We want a mean nearest-neighbour distance of 2.072 Å for Mn6PtRuN2 (P4/mmm), within 0.001 Å. The setting to change is the biaxial strain in the (001) plane. All runs are MACE-MPA-0 calculations in MACE. Only a fixed set of settings can be used. These are -1.5, -0.75, 0, +0.75 and +1.5 %.

Our first calculation is at −0.75 %. It yields 2.055 Å.

So far the result is too low. Because stretching a crystal usually moves its atoms apart, the next setting is +0.75 %. It gives 2.067 Å.

We draw a straight line through the last two results. It meets the target near +1.37 %. We run at +1.5 %, the closest setting, and get 2.072 Å.

This meets the target. The search is over after three runs.

The table below lists all runs in the order they were made.

| strain (%) | mean nearest-neighbour distance (Å) |
|---|---|
| −0.75 | 2.055 |
| 0.75 | 2.067 |
| 1.5 | 2.072 |